## Dependence of the mean nearest-neighbour distance of ZrHf2SnO8 (Cmmm) on pressure

At which pressure does ZrHf2SnO8 (Cmmm) reach a mean nearest-neighbour distance of 2.0857 Å, within 0.0010 Å? This is determined by calculations with PET-OMat-S in UPET. Runs exist for 0, 1.5, 3 and 6 GPa only. Other settings are not covered.

A first calculation at 0 GPa gives 2.0972 Å. Value so far: too high. Physically, pressure usually brings the atoms closer together. The search therefore moves to 1.5 GPa, with the result 2.0917 Å.

The last two runs, joined by a straight line, give an estimate of 3.1 GPa. At 3 GPa, the nearest setting available, the result is 2.0856 Å. This value meets the target within the tolerance, and the search is finished after three runs.